GaAs (wurtzite): matching a target band gap by adjusting the thickness of a film with (10-10) faces

Our aim is a band gap of 1.654 eV for GaAs (wurtzite), within 0.050 eV. The setting to vary is the thickness of a film with (10-10) faces, and each run is an HSE06@PBE calculation in GPAW 26.7.0. The geometries used here come from an earlier relaxation with r2SCAN. Runs can be done at 3.4, 6.9, 10.3 and 13.7 Å, but not at any setting in between or beyond.

At 6.9 Å, the first result is 1.767 eV.

We are above the target, and with only one run we cannot say which way to go. Trying 13.7 Å gives 1.498 eV.

With the target somewhere between the results at 6.9 Å and 13.7 Å, the next choice is 10.3 Å. That gives 1.644 eV.

This result is close enough, so no further runs are needed.